Exercise: which of 10 crystals of space group C2/m has a formation energy of -1.148 eV/atom, within 0.090 eV/atom? The formation energy is calculated one candidate at a time with LDA in the unnamed plane-wave code. The table lists the mean nearest-neighbour distance of every candidate, taken from earlier calculations.

```
candidate    mean nearest-neighbour distance (Å)
Ir5Ru                                      2.675
Cu3Au4PdSn4                                2.655
SiGe2SnO8                                  1.829
TiO2                                       1.836
Ga3InCu4O8                                 1.860
Co3Ni2Si10                                 2.275
Ti6C5N                                     2.119
CsRb4                                      4.636
Zn3CdO4                                    2.098
MgZn3O4                                    2.089
```

In earlier results for crystals of space group C2/m, crystals with a larger mean nearest-neighbour distance mostly have a higher formation energy. This rule, which applies to crystals of space group C2/m, directs the search. The first candidate is Co3Ni2Si10. Its formation energy comes out as -0.598 eV/atom. The result exceeds the target. We therefore choose Ga3InCu4O8, whose mean nearest-neighbour distance is smaller (1.860 Å), and obtain -1.495 eV/atom. Linear estimate from the last two points: a mean nearest-neighbour distance of about 2.021 Å. The closest remaining candidate is MgZn3O4, at 2.089 Å, which gives -1.944 eV/atom. MgZn3O4 does not follow the expected trend, and its result lies further from the target. Factors other than the mean nearest-neighbour distance play a part. We continue. Since the value is too low, a crystal with a larger mean nearest-neighbour distance is chosen next. This is Ti6C5N, with 2.119 Å, and it gives -1.168 eV/atom. This crystal is the one sought, and the search ends.